Finding the biaxial strain in the (0001) plane that sets the density of TaNbAg2O6 (R3)

This search looks for the biaxial strain in the (0001) plane at which the density of TaNbAg2O6 (R3) comes to 7.77 g/cm³, within 0.02 g/cm³. Each run uses rev-vdW-DF2 in CP2K. Only the values -2, -1, 0, +1 and +2 % can be sampled in the calculations.

The search begins at +1 %, which gives 7.85 g/cm³.

The value is too high at this point. We moved to +2 %, since stretching a crystal usually lowers its density. The new value is 7.77 g/cm³. The value is within the tolerance. No further runs are needed. The search took two runs.